To find which of 11 tin-doped crystals has a maximum gap near the Fermi level of 1.24 eV within 0.08 eV, we run PBE calculations in VASP 6.6.1, one candidate at a time.

Earlier calculations give the distance to the site's neighbours of each candidate, as listed below.

\begin{tabular}{lrrr}
\hline
candidate & crystal structure & defect & mean distance to neighbours (Å) \\
\hline
GaInO3 & R32 & Sn-doped, cell of 40 atoms & 2.1328 \\
Al2GaSb3 & Imm2 & Sn-doped, cell of 30 atoms & 2.6602 \\
Al2GaSb2As & Imm2 & Sn-doped, cell of 30 atoms & 2.8120 \\
CrSi2 & P6\_422 & Sn-doped, cell of 27 atoms & 2.6278 \\
SiGeO4 & P-42\_1m & Sn-doped, cell of 24 atoms & 2.0225 \\
Sc2GeTe4 & I-4m2 & Sn-doped, cell of 35 atoms & 3.1028 \\
Al2Ga2SiO8 & C2/m & Sn-doped, cell of 26 atoms & 2.0444 \\
Al3InN4 & Pm & Sn-doped, cell of 32 atoms & 2.1176 \\
Si3N4 & P6\_3/m & Sn-doped, cell of 28 atoms & 1.9864 \\
Al2Ga2InAs5 & Imm2 & Sn-doped, cell of 30 atoms & 2.6945 \\
Al2GaInN4 & Pm & Sn-doped, cell of 32 atoms & 2.1333 \\
\hline
\end{tabular}

The choice is guided by earlier results for tin-doped crystals: those whose distance to the site's neighbours is larger mostly have a maximum gap near the Fermi level that is smaller.

Starting with Sn-doped Al3InN4, the calculation gives 1.89 eV. With the result above the target, we try Sn-doped Al2GaInN4, whose distance to the site's neighbours of 2.1333 Å is larger. Its result is 1.25 eV. It therefore matches the target of 1.24 eV, and the search is complete.